I looked among 11 films that contain gallium for a surface energy of 0.915 J/m², within 0.030 J/m². The surface energy was calculated for one candidate after another, with SevenNet-l3i5 in SevenNet. The table below lists the mean nearest-neighbour distance of each candidate, taken from earlier calculations.

```
candidate        crystal structure    film  mean nearest-neighbour distance (Å)
Al2Ga3AsP4(100)               Imm2   7.9 Å                                 2.36
GaIn4As5(11-20)                R3m   4.2 Å                                 2.59
AlGaIn2P4(010)                  Cm   6.1 Å                                 2.41
AlGaO3(001)                   C2/m  11.1 Å                                 1.80
GaCo2As(001)                  P2_1  14.2 Å                                 2.34
GaInBi2(001)              P4_2/nmc   4.9 Å                                 2.97
La2AlGaO6(100)                I4/m  10.8 Å                                 2.00
AlGaInP3(11-20)               P3m1   4.0 Å                                 2.35
AlGa2InP4(010)                  Cm   9.9 Å                                 2.38
GaSb(100)                    I-4m2  13.6 Å                                 2.84
GaAgSe2(110)                 I-42d   4.2 Å                                 2.41
```

For films that contain gallium, earlier results indicate that a larger mean nearest-neighbour distance mostly goes with a smaller value of surface energy, and I chose the candidates with this in mind.

My first calculation was for AlGaO3(001). The result is 1.129 J/m². The result lies above the target, so the next candidate was La2AlGaO6(100), with a larger mean nearest-neighbour distance of 2.00 Å. Its result is 1.008 J/m². That is too high, so I turned next to a crystal with a larger mean nearest-neighbour distance: GaCo2As(001), whose mean nearest-neighbour distance is 2.34 Å. It gives 0.924 J/m². This is the crystal sought, with a value that matches 0.915 J/m² within the tolerance.